## Dependence of the mean nearest-neighbour distance of Li2SiO3 (Cmc2_1) on biaxial strain in the (001) plane

For Li2SiO3 (Cmc2_1), the biaxial strain in the (001) plane is sought that gives a mean nearest-neighbour distance of 1.7010 Å, with a tolerance of 0.0010 Å. All runs use PET-MAD-S 1.6+D3(BJ) in UPET. The protocol allows calculations at -3.6, -2.4, -1.2 and 0 % and at no intermediate or further settings.

Run 1, at 0 %, gives 1.7089 Å.

The current result is too high. It is known that stretching a crystal usually moves its atoms apart, so the search moves to -2.4 %, where the value is 1.6932 Å.

A straight line through the last two runs reaches the target at about -1.2 %. The nearest available setting is -1.2 %, which gives 1.7009 Å.

That lies within the tolerance, and no further runs are needed.